### Finding the share of Ga replaced by Sc that gives Ga3PO7 (R3m) a chosen mean nearest-neighbour distance

We look for the share of Ga replaced by Sc at which Ga3PO7 (R3m) has a mean nearest-neighbour distance of 1.718 Å. A result within 0.004 Å of this counts as a match. All runs use LDA in VASP. Before we look for an answer, keep in mind that calculations can only be run at a fixed set of settings, namely 0, 33.3, 66.7 and 100 %.

The first run, at 33.3 %, gives 1.710 Å. This is too low. From one run alone we cannot tell which way to move, so a second run is made at 0 %. It gives 1.705 Å. If we draw a straight line through the last two results, it meets the target at roughly 87 %. We take the closest available setting, 100 %, and get 1.776 Å. The target lies between the results at 33.3 % and 100 %, so the next run is at 66.7 %, which lies between them. It gives 1.719 Å. This is close enough to the target of 1.718 Å, so the search ends after four runs. To hit 1.718 Å exactly, we would need a setting of about 63.0 %, as an interpolation between the runs shows.